Among 13 crystals that contain tantalum, a crystal is sought whose minimum direct gap is 3.00 eV, within 0.10 eV. Each candidate is calculated in turn with LAK, using VASP 6.6.1. The formation energy of every candidate is known from previous calculations and is tabulated as follows.

| candidate | structure | formation energy (eV/atom) |
|---|---|---|
| TaCuN2 | R-3m | -0.78 |
| TaPbSbO6 | F-43m | -2.21 |
| Li5TaSe5 | C2/m | -1.10 |
| Li2TaNbO6 | Fm-3m | -2.80 |
| Sr2TaBiO6 | R-3 | -2.82 |
| KTaO3 | cubic perovskite | -3.04 |
| Ba2TaAlO6 | Fm-3m | -3.34 |
| TaSn2BiO6 | R-3 | -1.91 |
| Ba2ScTaO6 | Fm-3m | -3.57 |
| Ba2TaInO6 | Fm-3m | -3.07 |
| TaAlPb2O6 | P4/mmm | -2.55 |
| Cs2TaNbO6 | Fm-3m | -2.63 |
| LiTaCu2Te4 | P-42m | -0.49 |

For crystals that contain tantalum, previous results indicate that the minimum direct gap is mostly smaller where the formation energy is higher. Candidates are chosen accordingly.

The search begins with Li2TaNbO6. Its minimum direct gap is calculated as 2.55 eV.

This is too low, so a crystal with a lower formation energy is taken next: Ba2TaInO6, whose formation energy is -3.07 eV/atom. It gives 4.92 eV.

The last two results, joined by a straight line, point to a formation energy near -2.85 eV/atom. The closest remaining candidate, Sr2TaBiO6 (-2.82 eV/atom), gives 3.06 eV.

This crystal fulfils the requirement. No further candidates are examined.